**Search for the biaxial strain in the (001) plane that gives TiSi (Pnma) a target mean nearest-neighbour distance**

The question is at which biaxial strain in the (001) plane the mean nearest-neighbour distance of TiSi (Pnma) reaches 2.495 Å, within 0.001 Å. Calculations with PET-OMat-S in UPET answer it. Runs are possible only at the following settings: 0, +1.2, +2.4 and +3.6 %.

The first setting is 0 %. It yields 2.488 Å.

Status: the value is too low. Known relation: stretching a crystal usually moves its atoms apart. Next setting: +1.2 %. Result: 2.495 Å.

This lies within the tolerance. The search ends after two runs.